### Search among crystals that contain silicon for a target transverse speed of sound

Sought: one of 10 crystals that contain silicon with a transverse speed of sound of 8.025 km/s, within 0.100 km/s. Candidates are calculated one at a time with PBEsol in VASP 6.6.1. Each candidate is listed with its known mean atomic mass:

<table>
<tr><th>candidate</th><th>structure</th><th>mean atomic mass (u)</th></tr>
<tr><td>YSi</td><td>Cmcm</td><td>58</td></tr>
<tr><td>TiSi3C4</td><td>Amm2</td><td>23</td></tr>
<tr><td>PdPtSi2</td><td>Pmn2_1</td><td>89</td></tr>
<tr><td>MoSiGe</td><td>P3_212</td><td>66</td></tr>
<tr><td>SnSiO3</td><td>R-3</td><td>39</td></tr>
<tr><td>TiTaSi2</td><td>P4/mmm</td><td>71</td></tr>
<tr><td>AlRu4Si3</td><td>Im-3m</td><td>64</td></tr>
<tr><td>Zn2Si2AsP3</td><td>C2</td><td>44</td></tr>
<tr><td>Si3N4</td><td>Fd-3m</td><td>20</td></tr>
<tr><td>Nb4AlSiN2</td><td>P-6m2</td><td>57</td></tr>
</table>

Among crystals that contain silicon, those with a higher mean atomic mass have mostly had a lower transverse speed of sound in earlier results, and the search uses this.

The first candidate is TiTaSi2, with a transverse speed of sound of 2.617 km/s.

The result lies below the target, so Si3N4 is tried next, as its mean atomic mass is lower (20 u). It gives 7.971 km/s.

This is within the tolerance, and the search stops at this crystal after two runs.